Choosing the strain along [100] under uniaxial stress that gives Si3GeO8 (Pmmm) a wanted mean nearest-neighbour distance

We look for the strain along [100] under uniaxial stress at which Si3GeO8 (Pmmm) has a mean nearest-neighbour distance of 1.8027 Å. A deviation of up to 0.0004 Å is accepted. The calculations use PET-OMat-S in UPET. The only settings that can be computed are 0, +0.5, +1 and +1.5 %.

The first run is at 0 %. It gives 1.7972 Å. The last value was too low. It is known that stretching a crystal usually moves its atoms apart. We therefore try +0.5 %. With this setting the result is 1.7998 Å. Drawing a straight line through the last two results gives about +1.06 % for the target. The nearest setting available is +1 %. It yields 1.8025 Å. This value is close enough to 1.8027 Å. The search ends after three runs.